Among 8 crystals that contain scandium, I searched for one with a band gap within 0.07 eV of 1.39 eV, calculating the candidates one at a time with r2SCAN in VASP 6.6.1. The structures used here were relaxed beforehand with PBEsol. I already had the mean atomic mass for each candidate, as given below.

```
candidate   structure  mean atomic mass (u)
ScGaN2          P-3m1                    36
ScIn3N4            Cm                    56
Y2Sc3BN6         P3m1                    34
Li2ScRhO4       P-3m1                    28
ScPt3      Cu3Au type                   158
ScAl2InN4         R3m                    34
Sr2ScReO6       Fm-3m                    50
Sr2ScNbO6        Pmm2                    41
```

I relied on a trend seen in earlier results for crystals that contain scandium: where the mean atomic mass is higher, the band gap mostly falls.

I started with ScPt3, which gives 0.00 eV. Too low, so I looked for a lower mean atomic mass and took ScIn3N4 (56 u). The result is 1.11 eV. The linear estimate from the last two results is a mean atomic mass of about 30 u. Among the remaining crystals, Li2ScRhO4 with 28 u is nearest, and its result is 1.40 eV. This crystal is the one I was looking for.